Finding the biaxial strain in the (001) plane that gives ZrTiO4 (Cmmm) a chosen strain normal to the plane

The strain normal to the plane of ZrTiO4 (Cmmm) is to be brought to 0.38 %, within 0.07 %, by choosing the biaxial strain in the (001) plane. PBEsol calculations in GPAW are used. Runs can be made at -1, -0.5, +0.5 and +1 % only.

At +1 %, the first result is -0.65 %. The last result was too low. In general, a crystal that is stretched in a plane usually gets thinner across it. This led to +0.5 % as the next setting, with a result of -0.33 %. The last two runs define a straight line. It meets the target at about -0.61 %. The next run is at -0.5 %, the nearest setting. The result is 0.35 %. The result lies within the tolerance. No further runs were needed.